Target: a band gap of 1.3 eV, within 0.1 eV. Candidates: 12 crystals of three elements. Each is calculated in turn with PBEsol+D3(BJ) in PySCF. Before these calculations, each structure was relaxed with PBEsol. For every candidate the mean atomic mass is known in advance:

<table>
<tr><th>candidate</th><th>structure</th><th>mean atomic mass (u)</th></tr>
<tr><td>ZnSiO3</td><td>R32</td><td>28.29</td></tr>
<tr><td>Cs2PbCl6</td><td>Fm-3m</td><td>76.19</td></tr>
<tr><td>CsPbBr3</td><td>cubic perovskite</td><td>115.96</td></tr>
<tr><td>LaAlO3</td><td>cubic perovskite</td><td>42.78</td></tr>
<tr><td>In2SbP</td><td>P3m1</td><td>95.59</td></tr>
<tr><td>InAgS2</td><td>I-42d</td><td>71.70</td></tr>
<tr><td>GaAlAs2</td><td>P3m1</td><td>61.64</td></tr>
<tr><td>GaAlN2</td><td>P3m1</td><td>31.18</td></tr>
<tr><td>AlGa2P3</td><td>P3m1</td><td>43.23</td></tr>
<tr><td>AlGa2As3</td><td>P3m1</td><td>65.20</td></tr>
<tr><td>CaZn2P2</td><td>P-3m1</td><td>46.56</td></tr>
<tr><td>Al2AsP</td><td>R3m</td><td>39.96</td></tr>
</table>

Earlier results for crystals of three elements show that those with a higher mean atomic mass mostly have a smaller band gap. This guides the choice of candidate.

1. First: ZnSiO3. Result: 3.1 eV.
2. The result exceeds the target, so a crystal with a higher mean atomic mass follows. InAgS2, with 71.70 u, gives 0.2 eV.
3. A linear estimate from the last two results gives a mean atomic mass of about 55.23 u. The closest remaining candidate is GaAlAs2, with 61.64 u. It gives 0.7 eV.
4. A straight line through the last two results puts the target at a mean atomic mass of about 49.57 u. CaZn2P2 comes nearest among those left, at 46.56 u, and gives 0.7 eV.
5. Since the value is too low, Al2AsP is tried next for its lower mean atomic mass of 39.96 u. It gives 1.3 eV.

The result lies within the tolerance, so this is the crystal being sought.